The aim is to find the biaxial strain in the (001) plane at which the volume per atom of Sc5AlInN7 (Cm) reaches 11.212 Å³, within 0.020 Å³. This is determined with PET-OMat-S calculations in UPET. Runs are available at -2.4, -1.6, -0.8 and 0 % and at no intermediate or further settings.

Starting at 0 %, the calculated value is 11.339 Å³. Because stretching a crystal usually gives it more volume, a value that is too high indicates which side to search. The next setting was −0.8 %, and the result was 11.203 Å³. This is sufficiently close to the target of 11.212 Å³, so the search ends after two runs. The interpolated setting that gives exactly 11.212 Å³ is about −0.747 %.